Among 11 crystals that contain aluminium, we seek one whose volume per atom is 18.31 Å³, to within 0.60 Å³. Each candidate is calculated in turn with PBE, using SIESTA. The known values of the mean atomic mass for the candidates are given in the following table.

```
candidate	mean atomic mass (u)
Al3Ga4As4N3 (R3m)	50.11
Al3Ni2 (R-3m)	39.67
TiTaAl6 (P4/mmm)	48.84
Al2GaIn5P8 (Fmm2)	59.10
AlSn3 (P-6m2)	95.78
LuYAl2O6 (P4/mmm)	41.38
Al2Te3 (R-3c)	87.35
AlRh (WC type)	64.95
NbAl3 (I4/mmm)	43.46
Hf3Ti3Al2Ni (Amm2)	87.97
Ga3AlN4 (P3m1)	36.52
```

Among crystals that contain aluminium, a higher mean atomic mass has mostly gone together with a larger volume per atom in earlier results. We use this tendency to choose among the candidates.

Starting with Al2GaIn5P8, we obtain 24.57 Å³.

As the result is too high, we proceed to Al3Ni2, whose mean atomic mass of 39.67 u is lower. The calculation gives 13.68 Å³.

Joining the last two results by a straight line, we expect the target at a mean atomic mass of roughly 47.93 u. Among the candidates left, TiTaAl6 (48.84 u) is nearest, and its result is 15.96 Å³.

The result falls short of the target. We therefore turn to Al3Ga4As4N3, whose mean atomic mass is higher at 50.11 u, and obtain 18.30 Å³.

This crystal is therefore the one sought, and the search ends here.